### A target density among crystals of space group P4/mmm that contain sulfur

This search covers 14 crystals of space group P4/mmm that contain sulfur. The target is a density of 4.200 g/cm³, within 0.100 g/cm³. PBE calculations in the unnamed plane-wave code are run for one candidate at a time. For every candidate, the mean atomic mass is known in advance. It is listed below.

| candidate | mean atomic mass (u) |
|---|---|
| CsHgS | 122 |
| ScSbS3 | 53 |
| Cd3SeS2 | 80 |
| ZnSnS2 | 62 |
| Mg5ZnS6 | 32 |
| Tl2S3 | 101 |
| Mg2ZnS3 | 35 |
| Ge5S | 66 |
| InBS3 | 44 |
| ScAsS | 51 |
| Cd4SeS3 | 78 |
| RbY2S2 | 65 |
| Mg5NiS6 | 31 |
| Zn2BeS2O | 37 |

The choice of candidates follows a trend seen in earlier results for crystals of space group P4/mmm that contain sulfur. In these, a higher mean atomic mass usually comes with a higher density. The search begins with Tl2S3, which gives a density of 5.744 g/cm³. The target is lower than this result. A candidate with a lower mean atomic mass is therefore chosen. Ge5S, at 66 u, gives 4.216 g/cm³. This is the crystal that was looked for. No further candidates need to be checked.